**Choice of biaxial strain in its plane for a target mean nearest-neighbour distance of W3Se2S4 (single layer)**

The mean nearest-neighbour distance of W3Se2S4 (single layer) should reach 2.458 Å, within 0.002 Å. The biaxial strain in its plane needed for this is found by PBEsol calculations in CP2K 2026.2. Calculations are available only at 0, +1.5, +3 and +4.5 %.

The run at 0 % comes first and gives 2.429 Å. As the value is too low and stretching a crystal usually moves its atoms apart, the next run uses +3 %. The result is 2.448 Å.

A straight line through the last two runs reaches the target at about +4.6 %. The nearest available setting, +4.5 %, gives 2.459 Å. With the target of 2.458 Å met within tolerance, no further run is needed. The search took three runs.